# Search among crystals that contain hafnium for a wanted band gap

This search went through 8 crystals that contain hafnium to find one with a band gap of 0.72 eV, within 0.02 eV, with the band gap obtained for each candidate in turn from optB86b-vdW calculations in VASP. The geometries came from an earlier relaxation with PBE+D3(BJ).

The mean atomic mass of each candidate was already known and is listed below.

| candidate | structure | mean atomic mass (u) |
|---|---|---|
| Hf2PS2Cl | Pm | 81.3 |
| HfSnSe4 | C2/m | 102.2 |
| ZrHfS4 | C2/m | 66.3 |
| HfVSe4 | C2/m | 90.9 |
| ZrHfTaSe6 | Cm | 102.7 |
| HfTeS | P6_3mc | 112.7 |
| HfPt2Se6 | C2/m | 115.8 |
| HfSn2Se3S3 | P3m1 | 83.2 |

Earlier results for crystals that contain hafnium showed that those with a higher mean atomic mass mostly had a smaller band gap, and this guided the choice of candidates. The first candidate was ZrHfTaSe6, whose band gap came out at 0.00 eV. With the result too low, we chose ZrHfS4, whose mean atomic mass of 66.3 u was lower. Its calculation gave 0.71 eV. This was the crystal in question, found after two runs.